## Finding a set effective hole mass among crystals that contain oxygen

Target: an effective hole mass of 0.500 mₑ, within 0.050 mₑ. Candidates: 9 crystals that contain oxygen. Each is calculated in turn with PBE+D3(BJ) in VASP. The calculations use structures relaxed beforehand with PBEsol. The band gap of each candidate is known from earlier calculations. The table lists them.

| candidate | structure | band gap (eV) |
|---|---|---|
| BaSn2PbO6 | Amm2 | 1.15 |
| ZnHgSe2O8 | Pm | 1.47 |
| BiSbO4 | P2_1/c | 1.59 |
| SiGe2SnO8 | Imm2 | 1.77 |
| MgZn2CdO4 | R3m | 0.57 |
| Ag8SO3 | F-43m | 0.42 |
| MgZnO2 | Cm | 1.97 |
| Si3GeO8 | C2 | 4.62 |
| Si3GeO8 | P3 | 4.71 |

The choice follows a trend seen in earlier results for crystals that contain oxygen. There, a larger band gap mostly means a larger effective hole mass.

Starting with MgZn2CdO4 gives an effective hole mass of 0.599 mₑ. Too high, so the search moves to a smaller band gap. Ag8SO3 has 0.42 eV and gives 0.469 mₑ. This crystal meets the target. Done.